A target minimum direct gap among crystals of three elements

Among 16 crystals of three elements, I looked for one with a minimum direct gap of 2.251 eV, give or take 0.200 eV. Each candidate was calculated separately with rVV10 in Quantum ESPRESSO.

From earlier calculations we already know the formation energy of every candidate:

```
candidate  structure  formation energy (eV/atom)
B6PN5            R32                     -0.8608
Ge2SeS        Pmn2_1                     -0.3434
ZnCdCl4         P2/m                     -1.2657
ScAlN2          R-3m                     -1.6064
WMoSe4         P-6m2                     -0.5268
HgPbTe2         P3m1                     -0.0662
Hf3SnS8        P-3m1                     -1.4145
SnPb2I6        P-3m1                     -0.9594
MgSiAs2        I-42d                     -0.3028
ZnH6C2        P2_1/c                     -0.1005
NaYF4           R-3m                     -3.8167
ZrHf3S8        P-3m1                     -1.7175
MgZnCl4         P2/m                     -1.6853
ScInN2          R-3m                     -0.8815
GeBi2Se4         R3m                     -0.3233
CaZnCl4         P2/m                     -1.9221
```

Earlier results for crystals of three elements show that a higher formation energy mostly goes with a smaller minimum direct gap, so that's a useful guide for picking the next candidate.

The first calculation is for WMoSe4. It gives 1.172 eV. Since the result is below the target, I picked a crystal with a lower formation energy, ZnCdCl4 with -1.2657 eV/atom, and got 3.285 eV. Drawing a straight line through the previous two points, the target should be near a formation energy of -0.9041 eV/atom. The nearest remaining candidate is ScInN2, at -0.8815 eV/atom, which gives 2.139 eV. It's within the tolerance, so this is the one. Total: three runs.